Among 11 films that contain germanium, which one reaches a work function of 4.06 eV within 0.04 eV? The work function is calculated for a single candidate at a time, using r2SCAN in VASP 6.6.1.

The following table summarises what earlier calculations tell us about the mean nearest-neighbour distance of each candidate.

| candidate | crystal structure | film | mean nearest-neighbour distance (Å) |
|---|---|---|---|
| CoGe(001) | P2_13 | 7.0 Å | 2.33 |
| NiPtGe2(100) | Pmn2_1 | 3.6 Å | 2.46 |
| ZrTiSi3Ge(100) | C2 | 4.3 Å | 2.48 |
| Si2GeC5(010) | Cm | 7.5 Å | 1.68 |
| Ti2SiGe(100) | Pmn2_1 | 5.5 Å | 2.49 |
| CoNiSiGe(110) | Pmm2 | 8.9 Å | 2.32 |
| ZnRu2Ge(110) | P4/mmm | 8.4 Å | 2.54 |
| IrGeP(110) | Pmn2_1 | 10.1 Å | 2.33 |
| PdIrGe2(010) | Pmc2_1 | 12.4 Å | 2.46 |
| SrPtGe3(100) | I4mm | 9.0 Å | 2.64 |
| SrPd2Ge2(100) | I4/mmm | 6.6 Å | 2.62 |

Previous results for films that contain germanium point to a simple trend, in which those with a larger mean nearest-neighbour distance mostly have a smaller work function. The choice of candidates follows this trend. Our first choice is IrGeP(110). Its work function is 4.92 eV. That is too high, so next comes a crystal with a larger mean nearest-neighbour distance: SrPtGe3(100), whose mean nearest-neighbour distance is 2.64 Å. It gives 4.04 eV. With this result inside the tolerance, the search has found its crystal after two runs.